### Strain along [010] under uniaxial stress as a means to set the volume per atom of Rh2Sn (Pnma)

Using VASP with r2SCAN, we search for the strain along [010] under uniaxial stress that brings the volume per atom of Rh2Sn (Pnma) to 15.85 Å³ within 0.01 Å³. The accessible settings are restricted to -1, 0, +1 and +2 %.

We begin at +1 % and obtain 15.81 Å³.

The result so far is too low. Given that stretching a crystal usually gives it more volume, +2 % is run next and yields 15.85 Å³.

The result lies within tolerance, so the search stops after two runs.